# Matching a target electron affinity among sheets that contain sulfur

Here we search 10 sheets that contain sulfur for an electron affinity of 6.038 eV, to within 0.060 eV. Each candidate is calculated in turn with LDA, using CP2K 2026.2. Structure relaxation was done separately, with PBE+D3(BJ), ahead of the calculations reported here.

Here is the band gap for each candidate, taken from earlier calculations.

| candidate | form | band gap (eV) |
|---|---|---|
| As2S3 | 2 layers | 1.79 |
| In3TeSeS | 2 layers | 0.83 |
| ZrSn2S6 | 2 layers | 0.69 |
| AgSO3F | single layer | 2.13 |
| ZnGa2S4 | single layer | 0.94 |
| Mo2SeS3 | 2 layers | 1.15 |
| SiSn3S8 | single layer | 1.06 |
| Ga3SeS2 | single layer | 1.97 |
| MoS2 | single layer | 1.81 |
| InS | 5 layers | 1.18 |

Among sheets that contain sulfur, a larger band gap has mostly gone with a smaller electron affinity in earlier results. That is used here to pick candidates.

1. First up is As2S3, which gives 3.633 eV.
2. Too low, so the next pick has a smaller band gap. That is ZrSn2S6, at 0.69 eV, and it comes out at 6.028 eV.

This crystal fits the target, and the search ends here.